The question is which of 11 crystals of space group P-43m reaches a density of 2.6 g/cm³, give or take 0.1 g/cm³. Each candidate gets its own SCAN calculation in VASP. We already have the mean atomic mass for every candidate, listed below.

| candidate | mean atomic mass (u) |
|---|---|
| Ga4AsN3 | 49.48 |
| NbAg3Se4 | 91.55 |
| SiGe4C3 | 44.33 |
| Al4As3P | 45.46 |
| GaAl3As4 | 56.29 |
| Si7Ge | 33.65 |
| NbCu3Se4 | 74.93 |
| Ga3InP4 | 55.99 |
| Mg7CdSi4 | 32.91 |
| GaIn3P4 | 67.26 |
| Ta4Ge3C | 119.21 |

Here's a helpful pattern: among crystals of space group P-43m, the mean atomic mass and the density tend to rise together. A higher mean atomic mass mostly means a higher density.

We begin with Ga4AsN3 and get a density of 5.9 g/cm³.

The value being too high, the search turns to Mg7CdSi4, which has a lower mean atomic mass (32.91 u). Its calculated value is 2.6 g/cm³.

So the search stops here: this crystal is the one, found after two runs.